Finding the right biaxial strain in the (001) plane for the volume per atom of In2BiSb (P2_1/m)

For In2BiSb (P2_1/m), we want a volume per atom of 28.711 Å³ (within 0.020 Å³) and ask which biaxial strain in the (001) plane gives it. Calculations with PET-OMAD-S in UPET 0.3.1 were used to find out. Only the settings 0, +0.8, +1.6 and +2.4 % were possible for the runs.

The first run, at 0 %, gives 28.349 Å³.

So far the value is too low. We know that stretching a crystal usually gives it more volume, so the next step was +1.6 %, which gave 28.704 Å³. This meets the target of 28.711 Å³ within the tolerance, which ends the search.